For CdS (NiAs type), the biaxial strain in the (11-20) plane is to be found at which the density equals 5.516 g/cm³ within 0.008 g/cm³. To this end, a series of calculations is performed in VASP 6.6.1 with PBE. Runs were possible at 0, +1, +2 and +3 % only, and the discussion below is confined to these settings.

The first calculation, at +2 %, gives 5.570 g/cm³. At +3 %, the calculation gives 5.512 g/cm³. This setting was selected because the preceding value was too high and because stretching a crystal usually lowers its density. The result agrees with the target of 5.516 g/cm³ to within the tolerance, so no further runs are required.